Using PBE in SIESTA 5.4.2, we search for the biaxial strain in the (001) plane that gives Ir (fcc) a density of 22.16 g/cm³, within 0.06 g/cm³. Calculations were possible only at -1.5, 0, +1.5 and +3 %.

The first run, at +1.5 %, gives 21.76 g/cm³. The value so far is too low. Since stretching a crystal usually lowers its density, the next setting should lie on the side that corrects this, so we try 0 %, which gives 22.13 g/cm³. Since the result now agrees with the target within the tolerance, no further runs are needed.